What biaxial strain in the (0001) plane brings the in-plane stress of BiSbTe2S (R3m) to a target value

Which biaxial strain in the (0001) plane brings the in-plane stress of BiSbTe2S (R3m) to 0.8 GPa, give or take 0.2 GPa? The calculations below, done with PBE+D3(BJ) in VASP, settle it. The available runs are at -2.4, -1.2, +1.2 and +2.4 %, and computing at any other setting was not possible.

I began at -1.2 % and got -0.9 GPa. The value so far is too low. Since more stretching needs more tensile stress, the next setting to try is +1.2 %, which gave 0.9 GPa. That is within tolerance of the target, so the search stops here.